Si3GeO8 (C2/m): the share of Si replaced by Hf required for a specified density

Calculations with SevenNet-0 in SevenNet 0.13.0 were used to establish the share of Si replaced by Hf at which Si3GeO8 (C2/m) attained a density of 4.80 g/cm³, with a tolerance of 0.20 g/cm³. The grid of settings comprised 0, 33.3, 66.7 and 100 % only.

A first calculation was made at 33.3 % and gave 6.33 g/cm³. The value was too high. To establish which way to proceed, a second run was carried out at 100 %, with the result 8.51 g/cm³. Since the previous step went the wrong way, a run at 0 %, on the opposite side, was carried out. It yielded 4.68 g/cm³. This agreed with the target of 4.80 g/cm³ within the tolerance, and no more runs were needed after three runs. Between the runs, interpolation gave about 2.4 % as the setting for exactly 4.80 g/cm³.